Finding the biaxial strain in the (110) plane for a target volume per atom in CuCl (zinc blende)

The workflow varies the biaxial strain in the (110) plane for CuCl (zinc blende). It stops when the calculated volume per atom is within 0.02 Å³ of 20.08 Å³. All runs use PBE in VASP 6.6.1. The available settings are limited to -1.5, -0.75, 0, +0.75 and +1.5 %.

A first calculation is made at 0 %. It returns 19.97 Å³. The value so far is too low. Since stretching a crystal usually gives it more volume, the next setting is taken from the side this points to. That setting is +1.5 %. It gives 20.19 Å³.

A straight line through the last two runs reaches the target at about +0.75 %. The nearest available setting is +0.75 %. The run at +0.75 % gives 20.09 Å³. This value, 20.09 Å³ at +0.75 %, lies within the tolerance. The search is complete after three runs.